Tuning the mean nearest-neighbour distance of Cu3Au (Cu3Au type) by pressure

At what pressure would the mean nearest-neighbour distance of Cu3Au (Cu3Au type) reach 2.64 Å, within 0.01 Å? Calculations with EAM in LAMMPS were used to find out. Only a fixed set of settings was available for the simulations: 0, 5, 10, 15 and 20 GPa.

At 15 GPa, the starting point, the result was 2.59 Å. With the current value too low, the search drew on a basic fact: pressure usually brings the atoms closer together. Following it, the next run was made at 5 GPa and gave 2.62 Å. The last two runs, joined by a straight line, pointed to roughly -1.7 GPa. At 0 GPa, the closest setting on offer, the result was 2.64 Å. That settled it. The result lay within the tolerance, and three runs had been enough.